The task is to find which of 15 aluminium vacancies in crystals that contain aluminium has a defect formation energy of 3.266 eV, within 0.500 eV. Single-candidate runs with r2SCAN+rVV10 in the unnamed plane-wave code are used.

The outward shift of the neighbours of each candidate, known from earlier calculations, is listed below.

```
candidate    crystal structure                                                      defect  mean outward shift of neighbours (Å)
Al3GaIn2As6               C2/m                  Al vacancy (site 2 of 2), cell of 35 atoms                                 −0.10
GaAlP2                     R3m                                Al vacancy, cell of 27 atoms                                  0.00
ScAl3O6                     R3                  Al vacancy (site 3 of 3), cell of 39 atoms                                  0.16
Al4CoIr2                  R-3m                 Al vacancy (11-fold site), cell of 27 atoms                                 −0.01
Al2In3As5                  R3m                  Al vacancy (site 2 of 2), cell of 39 atoms                                 −0.55
Al3CoRu2                  Cmmm                 Al vacancy (14-fold site), cell of 23 atoms                                 −0.02
TiNbAl6                   C2/m  Al vacancy (next to 8 Al, 3 Nb and 1 Ti), cell of 23 atoms                                 −0.04
AlInP2                  Pmc2_1                                Al vacancy, cell of 31 atoms                                 −0.17
Al5NiCu                    R3m                  Al vacancy (site 3 of 5), cell of 27 atoms                                 −0.02
Sc2AlGaO6                   R3                                Al vacancy, cell of 39 atoms                                  0.21
Al5Co4Pt                P4/mmm                  Al vacancy (site 1 of 3), cell of 39 atoms                                 −0.04
TiAl6Mo                   C2/m  Al vacancy (next to 8 Al, 2 Mo and 2 Ti), cell of 23 atoms                                 −0.02
Al5Mo                     R-3c        Al vacancy (next to 9 Al and 3 Mo), cell of 47 atoms                                 −0.04
ScAlN2                  P4/mmm                                Al vacancy, cell of 63 atoms                                  0.24
Na7Al3O8                   P-1                  Al vacancy (site 3 of 3), cell of 35 atoms                                  0.30
```

Earlier results for aluminium vacancies in crystals that contain aluminium show that those with a larger outward shift of the neighbours mostly have a higher defect formation energy. This guides the choice of candidates. Starting with the Al vacancy in Al4CoIr2 gives 3.882 eV. The value is above the target. The next candidate, the Al vacancy in TiNbAl6, has a smaller outward shift of the neighbours (−0.04 Å) and gives 3.058 eV. This meets the target within the tolerance, and the search among the crystals ends here.